# Matching a target substitution energy within point defects in crystals that contain zinc

Which of these 13 point defects in crystals that contain zinc has a substitution energy of 1.94 eV, within 0.30 eV? I calculate the substitution energy one candidate at a time, with HSE06 in the unnamed code.

Each candidate's change in volume per atom, taken from earlier calculations, is shown below.

```
candidate    crystal structure                      defect  change in volume (%)
InGaZnO4                   R3m  Li-doped, cell of 49 atoms                 −0.01
ZnGeAs2                  I-42d  Pb-doped, cell of 40 atoms                  1.66
KZn2BBr2O3                 R32  As-doped, cell of 36 atoms                  0.54
ZnO                zinc blende  Mn-doped, cell of 54 atoms                  0.43
ZnS                     P6_3mc  Be-doped, cell of 32 atoms                 −1.95
ZnCdSi2P4                  I-4  Au-doped, cell of 40 atoms                 −0.77
BaZnSnSb2               Cmc2_1   S-doped, cell of 30 atoms                 −0.82
ZnTe               zinc blende  Zr-doped, cell of 32 atoms                  1.90
ZnGeSb2                  I-42d  Te-doped, cell of 32 atoms                  1.11
Zn2PN3                  Cmc2_1  Sb-doped, cell of 36 atoms                  6.86
ZnAl2O4                 spinel  Co-doped, cell of 28 atoms                  0.14
Cu2ZnSnS4                I-42m  Hf-doped, cell of 32 atoms                  0.09
Zn2Sn2Sb3As                 C2  Bi-doped, cell of 32 atoms                  0.43
```

For point defects in crystals that contain zinc, I know from earlier results that the substitution energy is mostly higher when the change in volume per atom is larger. I pick candidates accordingly.

I begin with Te-doped ZnGeSb2 and get a substitution energy of 0.42 eV. That is below the target. Next is Zr-doped ZnTe, with a larger change in volume per atom of 1.90 %. Result: 1.14 eV. Too low a result was obtained, and the next candidate, Sb-doped Zn2PN3, was picked for its larger change in volume per atom of 6.86 %. Its result is 5.82 eV. I made three runs in total and found nothing. Judging by those results and the search rule, the wanted change in volume per atom lies between 1.90 % and 6.86 %. I have no untried candidate there. The closest I got was 1.14 eV, for Zr-doped ZnTe.